Finding the share of Ba replaced by Sr that gives Ba4Mg2P3Cl3 (C2/m) a chosen lattice parameter b

For Ba4Mg2P3Cl3 (C2/m), what share of Ba replaced by Sr gives a lattice parameter b of 4.3916 Å within 0.0100 Å? Calculations with PBEsol, done in VASP, will tell us. Runs were not possible at arbitrary settings. We could use 0, 25, 50 and 100 % and no others.

The first run, at 100 %, gives 4.1681 Å.

We started at the edge of the range of settings. That result was too low, which left only the settings on one side as candidates. Of these, 25 % came next, with a result of 4.3448 Å.

A straight line through the last two runs reaches the target at about 5 %. The nearest available setting is 0 %, which gives 4.3965 Å.

That is close enough to the target of 4.3916 Å, and no further runs were needed. In total the search took three runs.